**Share of Hf replaced by Zr needed to reach a target volume per atom in Hf (hcp)**

The task is to find the share of Hf replaced by Zr at which Hf (hcp) has a volume per atom of 21.99 Å³, to within 0.04 Å³. The calculations use PET-OMAD-S in UPET. Keep in mind that runs exist only for 0, 25, 50, 75 and 100 %, so the answer must be one of these settings.

A first calculation at 0 % yields 21.71 Å³. Run one used an extreme setting and fell short of the target. With only one direction left to try, 50 % came next and gave 22.07 Å³. The runs at 0 % and 50 % lie on either side of the target. At 25 %, between them, the value is 21.89 Å³. Here the target falls in a gap. The results for the neighbouring settings 25 % and 50 % lie on either side of 21.99 Å³, and neither is within the tolerance. The nearest is 50 %, which gives 22.07 Å³. A linear estimate between the two places the target at roughly 39 %.